## On the thickness of a film with (10-10) faces at which InAs (wurtzite) attains a prescribed electron affinity

The question is at which thickness of a film with (10-10) faces the electron affinity of InAs (wurtzite) reaches 3.74 eV, to within 0.04 eV. Calculations with VASP at the PBE level are used to answer it. Calculations are, however, available only at 3.8, 7.5, 11.3 and 15.1 Å, so the answer must be drawn from these settings alone.

The calculation at 11.3 Å returns 4.35 eV. The value exceeds the target. Since one run alone does not reveal the direction of change, a further calculation is performed at 7.5 Å, yielding 4.14 eV. The direction was correct and the distance insufficient. A run at 3.8 Å, further along, gives 3.75 eV. As this is within the tolerance of the target, the search is complete, having required three runs in all.